Which of 8 crystals that contain silicon has a longitudinal speed of sound of 7.2 km/s, within 0.1 km/s? The longitudinal speed of sound is calculated with r2SCAN in the unnamed code, one candidate at a time.

The volume per atom of each candidate is known from earlier calculations and is listed below.

```
candidate,structure,volume per atom (Å³)
Si4SnC5,P3m1,11.42
TiTaSi4,F222,14.20
CoSi2,fluorite,12.51
Si3Sn3N8,Imm2,10.70
GdSiO,R-3m,17.81
TiTaSi4,P2/c,14.19
Si4GeC5,P3m1,10.64
TiSi2,Fddd,13.96
```

For crystals that contain silicon, earlier results link a larger volume per atom to a lower longitudinal speed of sound in most cases. The choice of the next candidate follows this trend.

The first candidate is TiSi2, with a longitudinal speed of sound of 8.7 km/s. The value is too high. With a larger volume per atom of 17.81 Å³, GdSiO is next and gives 5.6 km/s. Too low, so the search moves to a smaller volume per atom. The choice is TiTaSi4 (F222), with 14.20 Å³, which gives 7.2 km/s. This crystal meets the target of 7.2 km/s within the tolerance and is the one that was looked for.